Our task is to locate the strain along [100] under uniaxial stress that brings the mean nearest-neighbour distance of SiGe2Pb (Pmm2) to 2.5120 Å, within 0.0008 Å, by means of PBEsol calculations in GPAW 26.7.0. The search is restricted to the settings at which runs can be performed, namely -1.6, -0.8, 0, +0.8 and +1.6 %.

The first run, at 0 %, gives 2.5166 Å. As the value found so far is too high and stretching a crystal usually moves its atoms apart, the search continues with −1.6 %. The result at this setting is 2.5086 Å. From a linear estimate based on the last two runs, the target should be reached at about −0.92 %. The run at −0.8 %, the nearest possible setting, gives 2.5125 Å. This lies within the tolerance of the target, and the search ends here after three runs.